Among 14 crystals that contain aluminium, we want one whose phonon-limited hole mobility at 300 K comes to 113 cm²/(V s), within 10 cm²/(V s). The calculations use r2SCAN in VASP, one candidate at a time. The mobility also draws on other calculations: HSE06 bands from VASP, and GGA electron–phonon couplings from Quantum ESPRESSO. Before we start, it helps to look at the band gap of each candidate. These values come from earlier calculations:

```json
[
  {"candidate": "AlBN2", "structure": "Pmn2_1", "band gap (eV)": 4.91},
  {"candidate": "Al2CS", "structure": "P-4m2", "band gap (eV)": 0.80},
  {"candidate": "AlGa2As3", "structure": "I-4m2", "band gap (eV)": 1.36},
  {"candidate": "Al2CS", "structure": "I-42d", "band gap (eV)": 2.07},
  {"candidate": "Al2GaP3", "structure": "I-4m2", "band gap (eV)": 1.91},
  {"candidate": "GaAl3N4", "structure": "P-43m", "band gap (eV)": 4.00},
  {"candidate": "AlIn2As3", "structure": "P3m1", "band gap (eV)": 0.69},
  {"candidate": "Al2GaN3", "structure": "Imm2", "band gap (eV)": 3.83},
  {"candidate": "AlAgTe2", "structure": "P-4m2", "band gap (eV)": 1.06},
  {"candidate": "Al2GaSbAs2", "structure": "I-4m2", "band gap (eV)": 1.33},
  {"candidate": "CaAl2C2", "structure": "P-3m1", "band gap (eV)": 1.11},
  {"candidate": "AlGa2P3", "structure": "I-4m2", "band gap (eV)": 1.91},
  {"candidate": "GaAlP2", "structure": "Pmn2_1", "band gap (eV)": 1.89},
  {"candidate": "GaAl3As4", "structure": "P-43m", "band gap (eV)": 1.51}
]
```

Earlier results tell us something useful about crystals that contain aluminium: when the band gap is larger, the phonon-limited hole mobility at 300 K is mostly lower. This guides which candidate we pick. First we calculate CaAl2C2 and get a phonon-limited hole mobility at 300 K of 78 cm²/(V s). Since the result is too low, the next candidate should have a smaller band gap. We take AlIn2As3 (0.69 eV) and get 400 cm²/(V s). A linear estimate based on the last two results points to a band gap of about 1.06 eV. We pick AlAgTe2, whose band gap of 1.06 eV is nearest among the remaining crystals, and get 238 cm²/(V s). This search ends without finding the crystal we wanted. According to the results so far and the rule we used to choose candidates, its band gap should lie between 1.06 eV and 1.11 eV. None of the untried candidates has a band gap in that range. Over all three runs, the closest result was the one for CaAl2C2, at 78 cm²/(V s).